The aim is to identify, among 11 crystals of space group P-3m1 that contain sulfur, a crystal whose shear modulus is 21.5 GPa within 0.4 GPa. Candidates are calculated sequentially with PET-MAD-S 1.6+D3(BJ), using UPET 0.3.1. The volume per atom of each candidate is known from earlier calculations and is listed below.

| candidate | volume per atom (Å³) |
|---|---|
| PtSn3S8 | 21.708 |
| HfSnSe2S2 | 24.070 |
| WSeS | 19.314 |
| Hf3Se2S4 | 23.285 |
| LiSbS2 | 20.051 |
| TiSn2Se2S4 | 22.800 |
| In2SeS | 27.806 |
| ZrSn3S8 | 22.957 |
| Hf2Se3S | 24.399 |
| Pt3SnS8 | 19.655 |
| MoSeS | 19.249 |

Earlier results for crystals of space group P-3m1 that contain sulfur show that those with a larger volume per atom mostly have a lower shear modulus. This guides the choice of candidates. HfSnSe2S2 is calculated first. Its shear modulus is 25.4 GPa. As the result lies above the target, Hf2Se3S is chosen next for its larger volume per atom of 24.399 Å³. It yields 23.0 GPa. This is above the target, so a crystal with a larger volume per atom is taken next: In2SeS, with a volume per atom of 27.806 Å³. It gives 16.2 GPa. The search concludes with no crystal identified. By the guiding rule and the values obtained in three runs, the volume per atom of the wanted crystal should lie between 24.399 Å³ and 27.806 Å³. Among the candidates not yet tried, none has a volume per atom in that range. Of the results, Hf2Se3S came closest, at 23.0 GPa.